**Finding the biaxial strain in the (001) plane that gives CsKH2F4 (I422) the wanted mean nearest-neighbour distance**

The aim here is to find the biaxial strain in the (001) plane at which CsKH2F4 (I422) has a mean nearest-neighbour distance of 1.5896 Å, within 0.0006 Å. The calculations use PET-OMAD-S in UPET. Runs exist for -1.5, -0.75, 0, +0.75 and +1.5 % and for no other settings.

The search begins at 0 %, with a result of 1.5958 Å. So far the result is too high. We know that stretching a crystal usually moves its atoms apart, so the search moves to -0.75 %. That run gives 1.5928 Å. From the last two runs, a linear estimate gives roughly -1.55 %. The next run is at -1.5 %, the nearest available, and gives 1.5900 Å. It is within the tolerance, so the search is done after three runs.